This example searches 12 films that contain magnesium for a band gap of 3.565 eV, within 0.100 eV. Using GPAW with LDA, we calculate the candidates one by one.

Earlier calculations already give the mean nearest-neighbour distance of each candidate, as listed in the table below.

```
candidate       crystal structure                    film  mean nearest-neighbour distance (Å)
MgSiO3(001)                  Pnma                   9.5 Å                                 1.80
YMgGa(10-10)                P-62m                  12.3 Å                                 2.81
LiMg2Sn(010)                   Cm                   8.3 Å                                 2.87
MgSnSeS(11-20)                R3m                   3.9 Å                                 2.48
MgZn2S3(010)                   Cm                  11.5 Å                                 2.28
MgZnO2(001)                     –  8 Å, Zn at the surface                                 2.08
MgO(001)                        –  8 Å, Mg at the surface                                 2.07
Mg9CdAg2(111)                   –  8 Å, Ag at the surface                                 2.98
MgZnSe2(11-20)                R3m                   4.0 Å                                 2.37
Mg9CdHg2(111)                   –  8 Å, Hg at the surface                                 3.02
MgGeO3(11-20)                 R-3                   9.8 Å                                 1.87
MgCuO2(001)                     –  8 Å, Cu at the surface                                 2.08
```

In earlier results for films that contain magnesium, the mean nearest-neighbour distance and the band gap have mostly moved in opposite directions, so that a larger mean nearest-neighbour distance usually means a smaller band gap. We follow this pattern when choosing the next candidate.

The first candidate is MgZnSe2(11-20), with a band gap of 2.664 eV. As the value falls short of the target, a crystal with a smaller mean nearest-neighbour distance is chosen next. This is MgZnO2(001), at 2.08 Å, and the result is 1.476 eV. The rule of thumb does not hold for MgZnO2(001), whose result lies further from the target. Clearly more than the mean nearest-neighbour distance counts here, and we continue. As the value falls short of the target, a crystal with a smaller mean nearest-neighbour distance is chosen next. This is MgSiO3(001), at 1.80 Å, and the result is 3.596 eV. That is close enough to 3.565 eV, and the search ends with this crystal.